In this exercise, the bulk modulus of 9 crystals of space group P4/mmm is calculated candidate by candidate with vdW-DF-C09 in SIESTA, until one is found at 140 GPa within 5 GPa. Earlier calculations provide the volume per atom for every candidate. These values are collected below.

\begin{tabular}{lr}
\hline
candidate & volume per atom (Å³) \\
\hline
YH2F & 19.32 \\
WSO2 & 17.04 \\
HfTiPb2O6 & 13.08 \\
AgAu & 17.06 \\
Ca2SO & 18.52 \\
RbTlH2 & 20.08 \\
WS2O & 20.73 \\
Ni2CN & 8.29 \\
CaSn3Se2S2 & 25.60 \\
\hline
\end{tabular}

Earlier results for crystals of space group P4/mmm show that those with a larger volume per atom mostly have a lower bulk modulus. This guides the choice of the next candidate.

We begin with HfTiPb2O6, for which the calculation gives 185 GPa.

Too high a value calls for a larger volume per atom. The next candidate is WSO2, at 17.04 Å³, and it yields 181 GPa.

The result exceeds the target. We therefore turn to YH2F, whose volume per atom is larger at 19.32 Å³, and obtain 48 GPa.

A straight line through the last two results puts the target at a volume per atom of about 17.74 Å³. Of the remaining candidates, AgAu comes nearest (17.06 Å³), and it gives 142 GPa.

The value is within the tolerance of the target, and this crystal is the one sought.